Among 13 films with (010) faces, we look for an ionisation energy of 5.33 eV, with a tolerance of 0.10 eV. The ionisation energy is calculated with PBEsol in the unnamed code, one crystal after another.

The mean nearest-neighbour distance of each candidate is known from previous calculations and is given in the table.

| candidate | crystal structure | film | mean nearest-neighbour distance (Å) |
|---|---|---|---|
| Ge2SnTe2Se(010) | Cm | 10.4 Å | 2.69 |
| SrSO3(010) | P2_1/m | 7.9 Å | 1.73 |
| Pb3SeS2(010) | Immm | 12.0 Å | 2.78 |
| Sc4AlN5(010) | Immm | 4.4 Å | 2.09 |
| Ag2SiSe3(010) | Cmc2_1 | 10.8 Å | 2.36 |
| SiO2(010) | Pna2_1 | 10.6 Å | 1.60 |
| Pb3Se2S(010) | Immm | 12.1 Å | 2.83 |
| Mg2Cd3Te3Se2(010) | Cm | 8.9 Å | 2.62 |
| TiGeO4(010) | Cmmm | 16.1 Å | 1.88 |
| TlAgTe(010) | Pnma | 4.8 Å | 2.85 |
| LaTaO4(010) | C2/c | 17.1 Å | 1.96 |
| In4Te3O3(010) | Cm | 4.2 Å | 2.31 |
| NiWO4(010) | P2/c | 5.6 Å | 1.81 |

Among films with (010) faces, a larger mean nearest-neighbour distance has in earlier results mostly gone with a lower ionisation energy, and we use this to pick the next candidate.

Our first choice is In4Te3O3(010), with a result of 5.65 eV.

Too high, so we pick a larger mean nearest-neighbour distance. For Ag2SiSe3(010), with 2.36 Å, we get 5.28 eV.

So this is the crystal that matches the target of 5.33 eV, and the search ends.